# Matching a prescribed net spin moment per atom within films with (11-20) faces that contain oxygen

Calculations with PBEsol in the unnamed plane-wave code, carried out for one candidate at a time, are used to find which of 11 films with (11-20) faces that contain oxygen has a net spin moment per atom of 0.58 μB within 0.04 μB. The mean nearest-neighbour distance of every candidate is known from earlier calculations and is given in the following table.

| candidate | crystal structure | film | mean nearest-neighbour distance (Å) |
|---|---|---|---|
| Gd2O3(11-20) | P-3m1 | 5.6 Å | 2.2008 |
| La2MgMnO6(11-20) | R-3 | 5.5 Å | 1.9503 |
| CoAs2O6(11-20) | P-31m | 9.6 Å | 1.8234 |
| BiFeO3(11-20) | R3c | 8.2 Å | 1.9593 |
| LaGdO3(11-20) | – | 7 Å, La at the surface | 2.2622 |
| Pr2SeO2(11-20) | P-3m1 | 3.9 Å | 2.3097 |
| GdGaO3(11-20) | – | 7 Å, Ga at the surface | 1.9186 |
| La2CoCuO6(11-20) | R-3 | 5.5 Å | 1.9347 |
| LiFeO2(11-20) | R-3m | 8.4 Å | 1.9089 |
| GdScO3(11-20) | – | 7 Å, Sc at the surface | 2.0526 |
| CaFeSO(11-20) | P6_3mc | 5.6 Å | 2.0038 |

The choice of candidates rests on a trend seen in earlier results for films with (11-20) faces that contain oxygen, where a larger mean nearest-neighbour distance mostly comes with a larger net spin moment per atom.

1. The first candidate is Pr2SeO2(11-20), with a net spin moment per atom of 0.80 μB.
2. Since the result is too high, LaGdO3(11-20) is chosen next for its smaller mean nearest-neighbour distance (2.2622 Å). Its calculation yields 1.40 μB.
3. Contrary to the guide, the result for LaGdO3(11-20) lies further from the target. The mean nearest-neighbour distance alone does not decide the outcome, so the search proceeds. As the result exceeds the target, the next candidate has a smaller mean nearest-neighbour distance. This is GdScO3(11-20), at 2.0526 Å, which gives 1.40 μB.
4. This is too high, so a crystal with a smaller mean nearest-neighbour distance is taken next: LiFeO2(11-20), whose mean nearest-neighbour distance is 1.9089 Å. It gives 0.58 μB.

This crystal is therefore the one sought, and the search ends.